**Searching crystals that contain antimony for a crystal with a given minimum direct gap**

This report follows a search among 11 crystals that contain antimony. The target is a minimum direct gap of 0.499 eV within 0.100 eV, and we calculate each candidate with r2SCAN in VASP 6.6.1. These calculations start from structures that we relax beforehand with PBE.

The table below lists the mean atomic mass of each candidate, which is already known.

```
candidate            mean atomic mass (u)
YCd4SbO4 (P4/mmm)                      72
Ca2In2SbAs (P4mm)                      84
Li2NbSbO6 (R3)                         32
LaTiSbO6 (P312)                        45
Cs4BiSbCl12 (P-3m1)                    72
BiSbTe3 (C2)                          143
Ga3SbAsP (Cm)                          73
Al4SbAs3 (P-43m)                       57
BiSbS3 (C2)                            85
BaCaYSbO6 (F-43m)                      48
LaBeSbO (P4/nmm)                       71
```

Among crystals that contain antimony, a higher mean atomic mass mostly goes with a smaller minimum direct gap, according to earlier results. The search uses this to pick candidates. Our first calculation, for Ca2In2SbAs, yields a minimum direct gap of 0.200 eV. To bring the value up, we take Ga3SbAsP, a crystal with a lower mean atomic mass of 73 u. The result is 0.471 eV. This crystal is the one the search looks for, so it ends here.